Among 12 crystals that contain lithium, we look for a mean nearest-neighbour distance of 2.52 Å, to within 0.04 Å, running PBE in SIESTA for one candidate after another.

Known values of mean atomic mass for the candidates are as follows.

```
candidate   structure  mean atomic mass (u)
LiCd           P4/mmm                    60
NaLiBi2F12       R-3m                    42
Li4NbO4          I4/m                    21
Ca4Li2CdAg       R-3m                    49
LiNb        CsCl type                    50
Li3AuBr4       I4/mmm                    67
LiYZn6P5         I4mm                    49
Li3Zn2           R-3m                    30
Li2ZnAl         F-43m                    27
Li4MgRh2Pb        R3m                    58
LiIn        CsCl type                    61
LiTaO3           Pnma                    47
```

The choice is guided by earlier results for crystals that contain lithium: where the mean atomic mass is higher, the mean nearest-neighbour distance is mostly larger too. The first candidate is LiNb, and its mean nearest-neighbour distance comes out as 2.71 Å. Since the result exceeds the target, NaLiBi2F12 follows, with a lower mean atomic mass of 42 u, and yields 2.06 Å. With the value too low, LiYZn6P5 is tried next for its higher mean atomic mass of 49 u. Result: 2.54 Å. That matches the target of 2.52 Å, so this is the crystal the search was looking for. Total: three runs.